## Searching crystals that contain oxygen for a target isotopically pure lattice thermal conductivity at 300 K

I ask which of 8 crystals that contain oxygen has an isotopically pure lattice thermal conductivity at 300 K of 19.67 W/(m K), within 1.00 W/(m K), and calculate the isotopically pure lattice thermal conductivity at 300 K one candidate at a time with PET-MAD-S 1.6 in UPET 0.3.1. The table gives the transverse speed of sound of every candidate, as obtained in earlier calculations.

```
candidate	structure	transverse speed of sound (km/s)
MgSiO3	R-3c	4.424
Al2O3	R-3c	6.286
Ba3TiSn2O9	P-3m1	3.966
MgZn4O5	I-4m2	2.844
Ba2AuClO2	R-3m	1.523
Cu2O	Pn-3m	1.226
CuScO2	P6_3/mmc	3.374
InCuO2	R-3m	2.388
```

Among crystals that contain oxygen, a higher transverse speed of sound has mostly gone with a higher isotopically pure lattice thermal conductivity at 300 K in earlier results, and I rely on this to choose among the candidates. I begin with Ba2AuClO2 and find an isotopically pure lattice thermal conductivity at 300 K of 2.62 W/(m K). Too low. A crystal with a higher transverse speed of sound comes next, namely CuScO2 at 3.374 km/s, which gives 25.27 W/(m K). The last two results, joined by a straight line, place the target at a transverse speed of sound of roughly 2.916 km/s. I take MgZn4O5, whose transverse speed of sound of 2.844 km/s is closest, and obtain 38.57 W/(m K). MgZn4O5 does not follow the rule of thumb, indicating that factors other than the transverse speed of sound also count. Since the value is too high, the next candidate should have a lower transverse speed of sound. I take InCuO2 (2.388 km/s), which yields 19.25 W/(m K). I find the target of 19.67 W/(m K) met by InCuO2, with 19.25 W/(m K), after four runs.